The share of O replaced by S is sought at which the formation energy of Zr2HfTiO8 (C222) comes to -1.419 eV/atom, within 0.100 eV/atom. The formation energy is calculated with PBEsol in VASP 6.6.1. Given: calculations can be carried out at 0, 12.5, 50, 75 and 100 % and at no intermediate or further setting.

First run, at 0 %: -3.444 eV/atom. Since the first run already sat at an end of the range and came out too low, every remaining candidate lies on one side of it. Next: 50 %. Result: -2.223 eV/atom.

Estimate (straight line, last two runs): 83 %. Available setting closest to it: 75 %, with -1.699 eV/atom. By a straight line through the last two points, the target lies at about 88 %. Next run at 100 %, the nearest possible setting, gives -1.394 eV/atom. The target is -1.419 eV/atom, and this result is within the tolerance. Total: four runs.